Searching crystals that contain cobalt for one with the wanted formation energy

The question was which of 13 crystals that contain cobalt has a formation energy of -1.90 eV/atom, to within 0.03 eV/atom. I calculated the formation energy for one candidate at a time with PBEsol in Quantum ESPRESSO. The mean atomic mass of every candidate is already known and is listed below.

| candidate | structure | mean atomic mass (u) |
|---|---|---|
| Fe2CoPt2Ir3 | Pmm2 | 142.18 |
| Cd2Fe3Co3C2 | P4mm | 59.32 |
| Fe2Co2NiRu | I4mm | 64.89 |
| CrCoAsP | P3m1 | 54.21 |
| CoPdSi2 | P2_1 | 55.38 |
| Mn3Co3Ni2N2 | P-4m2 | 48.70 |
| Fe3CoNi5Pt3 | Pmmm | 92.10 |
| Al2Co2Ag | R-3m | 55.94 |
| CoSi | C2/m | 43.51 |
| V2CoIrSi8 | R3m | 48.14 |
| CoCu2PbSe4 | I-42m | 88.64 |
| CoBi | NiAs type | 133.96 |
| Li7Mn4CoO12 | C2 | 21.64 |

Past results for crystals that contain cobalt show the mean atomic mass and formation energy rising together for the most part, with a higher mean atomic mass generally meaning a higher formation energy. That shaped the order of the search.

1. I started with Fe3CoNi5Pt3, which came out at -0.13 eV/atom.
2. Too high, so I moved to a crystal with a lower mean atomic mass, namely CoSi (43.51 u), which gave -0.61 eV/atom.
3. Since the result is above the target, I picked Li7Mn4CoO12, whose mean atomic mass is lower, at 21.64 u. It came out at -1.91 eV/atom.

So this is the crystal in question, and the search ended after three runs.